The task is to find the share of B replaced by Ga at which BN (P-6m2) has a band gap of 1.335 eV, to within 0.100 eV. The calculations use LDA in GPAW 26.7.0. Before the calculations, each structure was relaxed using r2SCAN+rVV10. The choice of settings is limited to 0, 33.3, 66.7, 83.3 and 100 %.

A first run at 33.3 % returns 3.085 eV. Since the value is too high and the direction is unknown, we try 0 %. This gives 4.177 eV.

The last two runs define a line that meets the target near 87 %. Running at 83.3 %, the nearest setting, gives 1.879 eV. The step helped but was too small. At 100 % the result is 1.390 eV. The deviation from the target of 1.335 eV is within the tolerance, so no further runs are needed.

For reference, the runs described so far appear below in the order they were made.

```
share replaced (%),band gap (eV)
33.3,3.085
0,4.177
83.3,1.879
100,1.390
```